Searching crystals of space group R3m that contain oxygen for one with the wanted mean nearest-neighbour distance

Here is how I searched 12 crystals of space group R3m that contain oxygen for a mean nearest-neighbour distance of 1.951 Å, to within 0.008 Å. Each candidate was calculated separately with PBE in VASP 6.6.1. For guidance I used the known mean atomic mass of each candidate, given in this table.

\begin{tabular}{lr}
\hline
candidate & mean atomic mass (u) \\
\hline
ScZnInO4 & 41 \\
MgCu2O4 & 31 \\
SrCaPt3O8 & 65 \\
HfPbO2F2 & 76 \\
Zr3Ti2Pb5O15 & 66 \\
ZnGa2O4 & 38 \\
Sc2O3 & 28 \\
Zn3Ga2O6 & 39 \\
In2O3 & 56 \\
Zn3GaInO6 & 43 \\
MgTiO3 & 24 \\
MgFe4NiO8 & 31 \\
\hline
\end{tabular}

I chose with one rule in mind: for crystals of space group R3m that contain oxygen, earlier results show the mean atomic mass and the mean nearest-neighbour distance mostly rise together, so a higher mean atomic mass points to a larger mean nearest-neighbour distance. The first crystal I calculated was ScZnInO4, which gave 2.055 Å. Too high. Next I took MgTiO3, whose mean atomic mass is lower (24 u), and got 1.875 Å. As the last result was too low, the search moved to a higher mean atomic mass and took ZnGa2O4 (38 u), giving 1.974 Å. The result exceeded the target, and a candidate with a lower mean atomic mass was chosen, MgCu2O4 at 31 u. This gave 1.952 Å. That makes this the crystal I was after, matching 1.951 Å closely enough.